This search looked among 14 crystals that contain indium for one with a formation energy of −0.5148 eV/atom, within 0.0600 eV/atom, calculating one candidate after another with PBEsol in VASP 6.6.1.

The table below lists the volume per atom of each candidate, taken from earlier calculations.

```
candidate       structure  volume per atom (Å³)
In3Ag3Bi2N2          P4mm                 20.55
AlIn3Pt2             Cmmm                 20.48
InAuSb             P4/nmm                 24.53
InB5Sb4As2           P3m1                 18.61
Al2GaIn4B3Sb10         C2                 27.20
Al2In2SbAs3          Fmm2                 26.89
InAlN2              P-3m1                 12.54
In7Pd3              Im-3m                 21.00
InGaZnO4             Imma                 11.57
AlIn2P3              Imm2                 23.57
Y2AlIn2N5            R-3m                 12.40
Al3In3SbAs3P2        P31m                 25.44
Al5InN6                R3                 11.20
AlInSbN              Pmm2                 20.43
```

Among crystals that contain indium, earlier results had shown that the formation energy was mostly higher where the volume per atom was larger. The candidates were picked with this in mind. Al2GaIn4B3Sb10 came first and gave a formation energy of 0.1785 eV/atom. Too high, so the search moved to a smaller volume per atom, choosing AlInSbN at 20.43 Å³. It gave −0.1713 eV/atom. Drawing a straight line through the last two results gave a volume per atom of about 13.78 Å³. InAlN2, at 12.54 Å³, was closest among those left and gave −0.5144 eV/atom. That result was within the tolerance, and the search among the crystals ended with this one.